### Al3Ga2InN6 (P3m1): the strain along [0001] under uniaxial stress that gives a chosen mean nearest-neighbour distance

Calculations with PET-MAD-S 1.6+D3(BJ) in UPET 0.3.1 are used to find the strain along [0001] under uniaxial stress that brings the mean nearest-neighbour distance of Al3Ga2InN6 (P3m1) to 1.9080 Å, within 0.0008 Å. Calculations can be done at -3, -2, -1 and 0 % and at no other setting.

Starting at 0 %, the result is 1.9190 Å. It is known that stretching a crystal usually moves its atoms apart. With the current value too high, the search continues at -2 %, which yields 1.9084 Å. This is within the tolerance, and the search ends.